Here we search for the pressure at which the density of states near the Fermi level of FeNi (P4/mmm) equals 0.51 states/eV per atom to within 0.01 states/eV per atom, using r2SCAN in Quantum ESPRESSO 7.5. Before these calculations, all structures were relaxed with PBE. The workflow supports runs at 0, 5, 10 and 20 GPa and at no other settings.

To begin with, we calculate at 0 GPa and get 0.60 states/eV per atom. A first run at the outermost setting gave a value that was too high. The only way to go from there is toward the other end, so we tried 5 GPa next and got 0.57 states/eV per atom.

We are getting closer but have not reached the target yet, so we continue to 10 GPa, which gives 0.55 states/eV per atom. Drawing a straight line through the last two results puts the target at about 20.0 GPa. We run at 20 GPa, the closest setting available, and get 0.51 states/eV per atom. With that, the result is within the tolerance and the search is done.